ReO3 (ReO3 type): setting the Fermi velocity by biaxial strain in the (111) plane

Our goal here: a Fermi velocity of 9.034 ×10⁵ m/s for ReO3 (ReO3 type), within 0.008 ×10⁵ m/s, by choosing the right biaxial strain in the (111) plane. All runs are done with AM05 in Quantum ESPRESSO. Runs can only be done at the following settings: -3, -2, -1 and 0 %.

The first run, at 0 %, gives 8.870 ×10⁵ m/s. The first run used the setting at one end of the range, and its result was too low. That leaves only the settings on one side, so the next run uses -2 %, which gives 8.990 ×10⁵ m/s. From the last two runs, a linear estimate puts the target at roughly -2.7 %. We run at -3 %, as close as we can get, and obtain 9.031 ×10⁵ m/s. This value is close enough to the target, and we stop after three runs.